For GaCuS2 (I-42d), we search for the biaxial strain in the (001) plane that brings the strain normal to the plane to 0.961 %, accepting any result within 0.200 %. All runs use PET-MAD-S 1.6 in UPET. Runs are available at -1.5, -0.75, +0.75 and +1.5 % and at no other settings.

The search opens with a run at -1.5 %, which gives 1.819 %. The value obtained so far is too high. Since a crystal that is stretched in a plane usually gets thinner across it, the next run uses +0.75 %, which gives -1.011 %.

From the last two results, a linear estimate places the target at roughly -0.82 %. The run at -0.75 %, the nearest available setting, yields 0.874 %. That is within the tolerance, and the search stops here, after three runs in total.